Using PET-OMat-S+D3(BJ) as run in UPET, calculations are performed for Zn4Te2SeS (Amm2) at several values of the pressure until its lattice parameter a lies within 0.006 Å of 4.021 Å. For this question, the available settings are 0, 2, 4 and 6 GPa. Runs at any setting in between cannot be made.

The initial run is made at 6 GPa and gives 4.003 Å. So far the value is too low. Since pressure usually shortens the lattice parameters, the next setting should lie on the side that corrects this, and 4 GPa was chosen. It gave 4.035 Å. The closest result is that of 4 GPa, with 4.035 Å. It belongs to one of the two neighbouring settings 4 GPa and 6 GPa, whose results enclose the target of 4.021 Å without either falling within the tolerance. A straight line between them reaches the target at about 4.9 GPa.